## Screening of crystals that contain iron for a target density

Among 9 crystals that contain iron, a crystal with a density of 8.67 g/cm³, within 0.10 g/cm³, was sought. The density was calculated for one candidate at a time with PBE in Quantum ESPRESSO 7.5. The following table lists the known mean atomic mass of each candidate.

```
candidate	mean atomic mass (u)
CaTaFePbO6 (F-43m)	58
ScFe2BiO6 (R3)	46
TaV4FeO12 (Cmmm)	35
Mn2GaFeC (P4/mmm)	49
Fe5NiRh4 (P4/m)	75
ScFeBi2O6 (R3)	61
MnFePd2 (I-4m2)	81
FeSb (NiAs type)	89
FeCoPd2 (Cmmm)	82
```

Within crystals that contain iron, earlier results link a higher mean atomic mass to a higher density in most cases. The candidates were chosen on this basis. The search starts with TaV4FeO12, which gives 5.62 g/cm³. This is below the target, so a crystal with a higher mean atomic mass was chosen next: Fe5NiRh4, whose mean atomic mass is 75 u. It gives 9.41 g/cm³. Linear estimate: a mean atomic mass of about 67 u. Nearest remaining candidate: ScFeBi2O6, with 61 u. Result: 7.53 g/cm³. The search ended without a match. From the results obtained and the selection rule, the target crystal is expected to have a mean atomic mass between 61 u and 75 u, but none of the untried candidates falls in this interval. The closest value was obtained for Fe5NiRh4, at 9.41 g/cm³.